Crystals of space group Cm screened by effective electron mass

Goal: an effective electron mass of 2.05 mₑ, with a tolerance of 0.08 mₑ. Candidates: 10 crystals of space group Cm. Method: PBEsol in VASP 6.6.1, one crystal per run.

Candidates and their band gap, from earlier calculations:

| candidate | band gap (eV) |
|---|---|
| Al3Sb2As | 0.73 |
| MnZnCd2Te4 | 0.58 |
| As2PN5 | 1.89 |
| ScAl2InN4 | 2.04 |
| CsSrBr3 | 4.19 |
| MgZnCd2O4 | 0.38 |
| Sc2HfSiO7 | 4.55 |
| Sc2In2BN5 | 0.74 |
| Al3In2Sb2As3 | 0.58 |
| LuY3Si6N8O6 | 2.67 |

In earlier results on crystals of space group Cm, band gaps and effective electron masses mostly rise together: a larger band gap, a larger effective electron mass. That guides the choice.

First up: Al3Sb2As. Result: 0.10 mₑ. Too low. A crystal with a larger band gap comes next: CsSrBr3, at 4.19 eV. It gives 0.36 mₑ. The last result is below the target, so the search moves to a larger band gap. Sc2HfSiO7, with 4.55 eV, gives 2.22 mₑ. No match was found. Given the rule that guided the search and the values found so far, the band gap of the wanted crystal should fall between 4.19 eV and 4.55 eV. Every untried candidate lies outside that range. The nearest value came from Sc2HfSiO7, at 2.22 mₑ.